The search covers 9 crystals of space group Pmm2 for an electronic permittivity of 4.85 ± 0.20. Each candidate is calculated separately with r2SCAN in the unnamed plane-wave code.

The band gap of each candidate is known from earlier calculations and is listed below.

```
candidate,band gap (eV)
AlGaIn2AsP3,1.471
Al2In2AsP3,1.714
Al5GaP6,1.897
Al5InP6,1.706
Y2Sc3AlIn2N8,1.323
Y2Sc3In3N8,1.459
ZrHfSn2O8,3.568
Al5InAs6,1.606
ZrSn2Pb3O9,2.473
```

Earlier results for crystals of space group Pmm2 mostly pair a larger band gap with a lower electronic permittivity. The next candidate is chosen on that basis. First run: Al5InP6, giving 7.66. To bring the value down, ZrSn2Pb3O9 (band gap 2.473 eV, so larger) is tried: 5.44. ZrHfSn2O8 follows, chosen for its larger band gap of 3.568 eV. Result: 2.87. The search rule, applied to the data collected, narrows the required band gap to between 2.473 eV and 3.568 eV. None of the candidates still untested lies inside these limits. ZrSn2Pb3O9 came closest, with 5.44. The search is therefore stopped without a crystal that meets the target of 4.85.